I want to find the pressure at which the lattice parameter a of ScSb3Te3Se3 (Cm) reaches 14.07 Å, within 0.03 Å, using PBE calculations in VASP 6.6.1. My runs have to be done at one of 0, 1, 2 and 3 GPa.

Starting at 0 GPa, I get 14.68 Å. So far the result is too high. I know that pressure usually shortens the lattice parameters, so the next setting to try was 1 GPa. It gave 14.27 Å. Still short of the target after a step the right way. I tried 3 GPa, further on: 13.99 Å. The last two runs, joined by a straight line, point to about 2.4 GPa. The closest I can take is 2 GPa, which gives 14.08 Å. Close enough to 14.07 Å. Search done.

Below is each run I described above, listed in the order of running.

```
pressure (GPa)  a (Å)
0               14.68
1               14.27
3               13.99
2               14.08
```